The question is at which strain along [0001] under uniaxial stress the band gap of Ga3AlAs4 (P3m1) reaches 0.992 eV, within 0.010 eV. Calculations with r2SCAN+D3(BJ) in GPAW answer it. All structures had first been relaxed with r2SCAN. Values can be obtained at 0, +1.2, +2.4 and +3.6 %, but not in between.

A first run is made at 0 %. The result is 1.135 eV. Too high a result at the end of the range leaves only one direction open. The first run gave such a result. The next run therefore uses +1.2 %. It yields 1.085 eV. A straight line through the last two runs reaches the target at about +3.4 %. The nearest setting available is +3.6 %. It gives 0.863 eV. A straight line through the last two points crosses the target at about +2.2 %. The run at +2.4 %, the nearest setting, gives 0.986 eV. This is within the tolerance. The search ends here.

The table below lists all runs in the order in which they were made.

| strain (%) | band gap (eV) |
|---|---|
| 0 | 1.135 |
| 1.2 | 1.085 |
| 3.6 | 0.863 |
| 2.4 | 0.986 |